**Adjusting biaxial strain in the (001) plane to obtain a given volume per atom for K2Se (antifluorite)**

The aim is to find, by calculation with PBEsol in VASP, the biaxial strain in the (001) plane for which the volume per atom of K2Se (antifluorite) equals 38.3 Å³ within 0.1 Å³. Calculations are available at -1.5, 0, +1.5 and +3 % and at no other settings.

We begin at 0 %, where the calculation yields 36.9 Å³.

So far the result is too low. It is known that stretching a crystal usually gives it more volume, and this points the search toward +3 %. The value there is 38.3 Å³. Since this falls within the tolerance, the search is complete.